**A target band gap among crystals that contain magnesium**

We look for a crystal among 15 crystals that contain magnesium whose band gap is 2.17 eV, to within 0.10 eV. Each candidate is calculated in turn, using HSE06@PBE in GPAW 26.7.0. Structural relaxation was done separately, using PBE.

For every candidate, the mean atomic mass is known in advance. It is listed below.

```
candidate      structure  mean atomic mass (u)
MgGeO3                Cm                 28.99
Mg8ZnCdO10          C2/m                 26.61
Mg4Te3Se           P-43m                 69.87
Mg3Zn5O8              Cm                 32.99
MgZnCd2Se4            Pc                 78.80
MgCdGe2O4             Pm                 43.25
Mg2Ga3InO8          R-3m                 35.76
Mg3ZnGe4O12           C2                 31.04
Mg4Cd2Te3Se2S         Cm                 74.57
Mg2SiSnN4           P2_1                 31.43
MgCd4Te5            Imm2                111.19
Mg2ZnCdTe4            P1                 92.10
MgZnCd4O6           P3m1                 52.94
CaMg3F8             Immm                 22.08
SrMgZnN2            P2/c                 41.06
```

For crystals that contain magnesium, earlier results link the mean atomic mass and the band gap. Where the mean atomic mass is higher, the band gap is mostly smaller. This guides the selection.

1. We start with Mg2Ga3InO8. The calculation gives 4.04 eV.
2. This is too high. A crystal with a higher mean atomic mass is next: Mg4Te3Se, with 69.87 u. It gives 2.83 eV.
3. A straight line through the last two results puts the target at a mean atomic mass of about 88.48 u. Of the crystals left, Mg2ZnCdTe4 comes nearest with 92.10 u, and it gives 2.07 eV.

This matches the target of 2.17 eV within the tolerance. It is the crystal that was sought.